**Search among crystals of space group I-4m2 that contain arsenic for a given band gap**

This section searches 13 crystals of space group I-4m2 that contain arsenic for one with a band gap of 0.850 eV to within 0.050 eV, calculating the band gap of each candidate in turn with WC in FLEUR. Structures: relaxed with PBEsol prior to the calculations reported here.

For all candidates the mean atomic mass is available in advance, as listed below.

<table>
<tr><th>candidate</th><th>mean atomic mass (u)</th></tr>
<tr><td>AlGa2AsP2</td><td>51</td></tr>
<tr><td>Al3SbAs2</td><td>59</td></tr>
<tr><td>AlGa2As2P</td><td>58</td></tr>
<tr><td>Al3AsP2</td><td>36</td></tr>
<tr><td>Al2GaSbAs2</td><td>66</td></tr>
<tr><td>Al2InSbAs2</td><td>73</td></tr>
<tr><td>Al3As2P</td><td>44</td></tr>
<tr><td>Ga2InSbAs2</td><td>88</td></tr>
<tr><td>In3SbAs2</td><td>103</td></tr>
<tr><td>AlGa2SbAs2</td><td>73</td></tr>
<tr><td>Al2GaAs3</td><td>58</td></tr>
<tr><td>Ga3AsP2</td><td>58</td></tr>
<tr><td>B3AsN2</td><td>23</td></tr>
</table>

In earlier results for crystals of space group I-4m2 that contain arsenic, mean atomic mass and band gap mostly move in opposite directions, with a higher mean atomic mass corresponding to a smaller band gap. Candidates are chosen accordingly.

First, Ga3AsP2 is calculated, giving 1.226 eV. The value is above the target. The next candidate, Al2InSbAs2, has a higher mean atomic mass (73 u) and gives 0.593 eV. The straight line through the two latest results reaches the target near a mean atomic mass of 67 u. The nearest candidate left is Al2GaSbAs2, at 66 u, which gives 0.848 eV. This is within the tolerance of the target, so this crystal is the one sought.